Aim: find the biaxial strain in the (001) plane at which Al2GeSe (I-42d) has a minimum direct gap of 1.171 eV (tolerance 0.020 eV). Method: LDA, run in GPAW. Calculations are limited to the settings 0, +1, +2 and +3 %.

Starting at 0 % gives 1.276 eV.

An end setting was used first and its value is too high. Only one side is left to search, and +1 % comes next, with 1.224 eV.

The last two runs, joined by a straight line, meet the target at roughly +2.0 %. Using +2 %, the nearest available, gives 1.134 eV.

The target of 1.171 eV lies between the results of the neighbouring settings +1 % and +2 %. Both fall outside tolerance, so the search stops here. +2 % is the nearer, at 1.134 eV. A straight line between them meets the target at roughly +1.6 %.